Screening of crystals that contain zinc for a chosen value of the band gap

Among 13 crystals that contain zinc, I look for a band gap of 2.180 eV within 0.080 eV. Each candidate is calculated in turn with r2SCAN in VASP.

The table gives the mean nearest-neighbour distance of every candidate, as obtained in earlier calculations.

| candidate | mean nearest-neighbour distance (Å) |
|---|---|
| ZnPbSe2 (P4mm) | 2.657 |
| Zn2GaAgS4 (I-42m) | 2.327 |
| Mg14ZnSb (P-6m2) | 3.085 |
| ZnSnO3 (R-3) | 2.035 |
| ZnCd3Se4 (Pc) | 2.555 |
| ZnCdW2Se8 (P2) | 2.501 |
| Mg2ZnCoF8 (P-1) | 1.984 |
| ZnCdTeSe (Pmm2) | 2.582 |
| ZnS (P6_3/mmc) | 2.279 |
| Sc2ZnSe4 (spinel) | 2.535 |
| Zn2GeO4 (Cmmm) | 1.890 |
| ZnCdTe2 (I-42d) | 2.699 |
| Zn2PBr (R-3m) | 2.577 |

Earlier results for crystals that contain zinc show that those with a larger mean nearest-neighbour distance mostly have a smaller band gap. I use this trend to guide the choice of the next candidate. I start with ZnCd3Se4, whose band gap comes out as 1.181 eV. Since the value is too low, the next candidate should have a smaller mean nearest-neighbour distance. I take ZnS (2.279 Å), which yields 1.942 eV. Too low. A crystal with a smaller mean nearest-neighbour distance comes next, namely ZnSnO3 at 2.035 Å, which gives 2.156 eV. The calculation for ZnSnO3 gives 2.156 eV and thus meets the target. In total, I needed three runs.